**Which of the crystals that contain aluminium has the wanted volume per atom**

The target is a volume per atom of 11.213 Å³, with a tolerance of 0.500 Å³, among 12 crystals that contain aluminium. Each candidate is calculated separately with SevenNet-l3i5 in SevenNet.

Here is the mean atomic mass for all candidates, which was known beforehand.

```
candidate,mean atomic mass (u)
Al4CoNi2Pt (P4mm),59.9
TiNbAlC (P-6m2),44.9
ScAlO3 (R-3),24.0
Ti3Al2Mo3C4 (P3m1),44.5
AlIn2N3 (R3),49.8
Nb3AlPtW3 (R3),131.5
HfAl2CN2 (I4/mmm),45.4
Sc2AlInN4 (Cm),36.0
Al2GaAsP2 (Imm2),43.4
AlGa3P4 (P3m1),45.0
AlGaAg2Se4 (Aem2),78.5
SmAlGe (I4_1md),83.3
```

For crystals that contain aluminium, earlier results link a higher mean atomic mass to a larger volume per atom in most cases. This is used to pick the next candidate. The search begins with AlIn2N3, which gives 14.102 Å³. To bring the value down, the next candidate has a lower mean atomic mass: Sc2AlInN4 (36.0 u). The result is 11.202 Å³. With this result inside the tolerance, the search is complete after two runs.